# Finding the pressure that gives Zn3CdTe2Se2 (Pm) a chosen lattice parameter b

This search uses PBEsol in ABINIT 10.8.3 to find the pressure at which Zn3CdTe2Se2 (Pm) reaches a lattice parameter b of 4.1862 Å within 0.0020 Å. The calculations can only be run at the following settings: 0, 0.5, 1 and 1.5 GPa.

Our first calculation is at 1 GPa. The result is 4.1730 Å.

The result so far is too low. Since pressure usually shortens the lattice parameters, the next setting should lie on the side that corrects this, so we ran 0.5 GPa, which gave 4.1856 Å.

That is close enough to the target of 4.1862 Å, and no further runs were needed. In total the search took two runs.